Searching among crystals that contain fluorine for a chosen band gap

The task is to pick, from 9 crystals that contain fluorine, a crystal with a band gap of 7.0 eV within 0.3 eV. We calculate the band gap with AM05 in Elk 10.4.9, one candidate at a time. These calculations start from structures previously relaxed with PBE.

The following table gives the known mean atomic mass for every candidate.

```
candidate,structure,mean atomic mass (u)
NaF,rock salt,21
RbF,CsCl type,52
AgF,rock salt,63
Hg2AsF,P-6m2,124
KMgF3,cubic perovskite,24
RbF,rock salt,52
CdF2,fluorite,50
LuF3,P-3m1,58
LiF,rock salt,13
```

Earlier results help here. Among crystals that contain fluorine, those whose mean atomic mass is higher mostly have a band gap that is smaller, and this guides the choice. Starting with CdF2, we obtain 2.8 eV. Being below the target, this points to a lower mean atomic mass, so we try LiF at 13 u. It yields 8.9 eV. From a linear estimate based on the last two candidates, a mean atomic mass of about 25 u should meet the target. The nearest remaining crystal is KMgF3, with 24 u, and its result is 7.0 eV. That settles the search: this crystal is the one that was looked for.